At which strain along [001] under uniaxial stress does Ge4TeSe2S (Pm) have a band gap of 0.45 eV, within 0.01 eV? The calculations below, done with PBEsol in GPAW, answer this. The geometries come from a prior relaxation with rev-vdW-DF2. The setup allows runs at 0, +1.5, +3 and +4.5 % and at no other settings.

The first run, at 0 %, gives 0.60 eV. With the first run at the limit of the range giving a value that was too high, every remaining setting lies on one side of it. Next in line was +3 %, which gave 0.48 eV. The last step went the right way but not far enough, so the next run is at +4.5 %, further on. It gives 0.45 eV. That is close enough to 0.45 eV, so no further runs are needed.